At what strain along [010] under uniaxial stress does Sn4Se3S5 (Cm) get a volume per atom of 23.93 Å³, within 0.02 Å³? Calculations with PBEsol in GPAW answer that. Keep in mind that calculations could only be done for -3.6, -2.4, -1.2 and 0 %.

I began at 0 % and got 24.26 Å³. The value so far is too high. Since stretching a crystal usually gives it more volume, the next setting to try is −1.2 %, which gave 24.10 Å³. A straight line through the last two runs reaches the target at about −2.5 %. The nearest available setting is −2.4 %, which gives 23.94 Å³. Close enough: the result is within tolerance, and three runs were needed in total.